Matching a wanted minimum direct gap in AlGaIn2O6 (R3) by changing the biaxial strain in the (0001) plane

The question is at which biaxial strain in the (0001) plane the minimum direct gap of AlGaIn2O6 (R3) reaches 2.250 eV, within 0.010 eV. I answer it with PBE calculations in ABINIT. Keep in mind that the setup allows -3, -2, -1 and 0 % and nothing else.

Starting at -1 %, I get a value of 2.104 eV. The value lies below the target. To find the direction, I add a run at -2 %, which gives 2.185 eV. The linear estimate from the last two runs puts the target at about -2.8 %. At -3 %, the closest setting I can use, the value is 2.249 eV. This meets the target 2.250 eV within the tolerance, so no further runs are needed.